**Tuning the elastic constant C13 of Al3BP2N2 (P-4m2) by strain along [001] under uniaxial stress**

For Al3BP2N2 (P-4m2), the strain along [001] under uniaxial stress that gives an elastic constant C13 of 112.0 GPa, within 0.5 GPa, is sought with PBEsol calculations in Quantum ESPRESSO. Runs can be made at 0, +0.8, +1.6 and +2.4 % and at no other settings.

Starting at 0 % gives 115.3 GPa. The first run used the extreme setting and gave a value that is too high, so only settings on one side remain. The next is +1.6 %, which gives 109.0 GPa.

A straight line through the last two runs reaches the target at about +0.84 %. The nearest available setting, +0.8 %, gives 112.2 GPa. The result lies within tolerance, and the search is complete after three runs.